For TiO2 (I4_1/amd), the goal is a volume per atom of 11.289 Å³ within 0.008 Å³, and the biaxial strain in the (001) plane that gives it is sought through PBEsol calculations in Quantum ESPRESSO 7.5. The available settings were limited to -1.5, -0.75, 0, +0.75 and +1.5 %.

A first run is made at +0.75 % and gives 11.373 Å³. The value so far is too high. Since stretching a crystal usually gives it more volume, the next setting is 0 %, which gives 11.330 Å³.

The last two runs, joined by a straight line, point to about -0.72 %. The run is made at -0.75 %, the nearest available setting, with a result of 11.294 Å³. This is within the tolerance, and the search ends after three runs.